**Screening point defects in crystals that contain sulfur by substitution energy**

Which of these 10 point defects in crystals that contain sulfur reaches a substitution energy of 1.6 eV, within 0.1 eV? We find out by running PBE in SIESTA on one candidate after another.

For reference, these are the distances to the site's neighbours of the candidates from earlier calculations.

| candidate | crystal structure | defect | mean distance to neighbours (Å) |
|---|---|---|---|
| Zn3CdSeS3 | P3m1 | Mg-doped, +3% biaxial strain in the (0001) plane, cell of 32 atoms | 2.491 |
| HfZnCu2S4 | I-4 | Co-doped, cell of 32 atoms | 2.279 |
| Cd3Se2S | R3 | As-doped, cell of 24 atoms | 2.634 |
| SnSeS | C2 | As-doped, cell of 24 atoms | 2.744 |
| Zr3HfS8 | Pm | Ta-doped, cell of 24 atoms | 2.558 |
| BPS4 | I-4 | Hg-doped, cell of 30 atoms | 2.504 |
| ZnCdSeS | P3m1 | Cl-doped, cell of 32 atoms | 2.697 |
| La2PbS4 | I-42d | Au-doped, cell of 28 atoms | 3.037 |
| KAg2SbS4 | I-42m | Mn-doped, cell of 32 atoms | 2.390 |
| Zn3P2S8 | P-4n2 | Li-doped, cell of 26 atoms | 2.388 |

We can use a trend from earlier results. For point defects in crystals that contain sulfur, the substitution energy is mostly higher where the distance to the site's neighbours is larger.

1. We begin with Mg-doped Zn3CdSeS3, which gives -1.3 eV.
2. The value is too low. Going to a larger distance to the site's neighbours, the next candidate is Au-doped La2PbS4 at 3.037 Å, giving 2.7 eV.
3. Above the target, so we choose Cl-doped ZnCdSeS, whose distance to the site's neighbours of 2.697 Å is smaller, and obtain 0.8 eV.
4. Below the target, so we choose As-doped SnSeS, whose distance to the site's neighbours of 2.744 Å is larger, and obtain 1.6 eV.

So this is the crystal we wanted, and the search ends here.